To find the pressure at which the lattice parameter a of Ge6Te3Se2S (C2/m) comes to 7.06 Å within 0.01 Å, we ran vdW-DF-cx calculations in SIESTA 5.4.2. The possible settings were 0, 1.5, 3 and 6 GPa, and runs were restricted to these.

Starting at 3 GPa, we obtained 7.01 Å. Because pressure usually shortens the lattice parameters and the last result was too low, the next setting followed directly: 0 GPa. Its run gave 7.11 Å. Drawing a straight line through the last two results put the target near 1.5 GPa. The closest setting we could use was 1.5 GPa. It gave 7.06 Å. With that, the target was met and the search was closed.